**Strain along [0001] under uniaxial stress as a handle on the minimum direct gap of Zn2Cd2SeS3 (R3m)**

The goal is a minimum direct gap of 0.757 eV, within 0.020 eV, for Zn2Cd2SeS3 (R3m). The setting to adjust is the strain along [0001] under uniaxial stress, and each run uses r2SCAN+D3(BJ) in VASP. Before these calculations, the structures had been relaxed with another method, r2SCAN. Runs can only be set up at the following settings: -1.5, 0, +1.5 and +3 %.

A first calculation at 0 % yields 0.967 eV. With the result above the target and only one run done, the direction is unclear. A run at −1.5 % gives 1.062 eV.

A straight line through the last two runs reaches the target at about +3.3 %. The nearest available setting is +3 %, which gives 0.759 eV. This result lies within the tolerance, and the search ends here.

For reference, here are the runs just described, listed in the order in which they were done.

| strain (%) | minimum direct gap (eV) |
|---|---|
| 0 | 0.967 |
| −1.5 | 1.062 |
| 3 | 0.759 |